For GaAl3N4 (Pm-3m), we look for the pressure at which the change in volume per atom equals −3.23 % to within 0.20 %. Each run uses PET-OMat-S in UPET. Runs are possible only at 3, 6, 9 and 12 GPa, so the answer is limited to these settings.

A first run at 12 GPa yields −4.39 %. Run one was made at the edge of the available settings. Its value was too low, which leaves settings on one side only. Setting 6 GPa comes next and gives −2.22 %. A straight line through the last two runs reaches the target at about 8.8 GPa. The nearest available setting is 9 GPa, which gives −3.31 %. This is within the tolerance, so the search stops here.

Table of runs to date, in the order performed:

```
pressure (GPa)  change in volume (%)
12                             −4.39
6                              −2.22
9                              −3.31
```